To find the pressure at which SnS2 (CdI2 type) has a change in volume per atom of -7.19 % within 0.40 %, runs at several settings are calculated with PBE+D3(BJ) in VASP. Calculations are available only at 1.5, 3, 4.5 and 6 GPa.

The calculation at 4.5 GPa, the first in the series, gives -9.70 %. The result lies below the target. Since one run cannot show the direction, a second one is made at 1.5 GPa. It yields -4.32 %. Drawing a straight line through the last two results puts the target near 3.1 GPa. The run is made at 3 GPa, the nearest available setting, and gives -7.34 %. Since the value is now within the tolerance, no further runs are needed. The search took three runs in all.

The table below lists all of these runs in the order in which they were made.

```
pressure (GPa),change in volume (%)
4.5,-9.70
1.5,-4.32
3,-7.34
```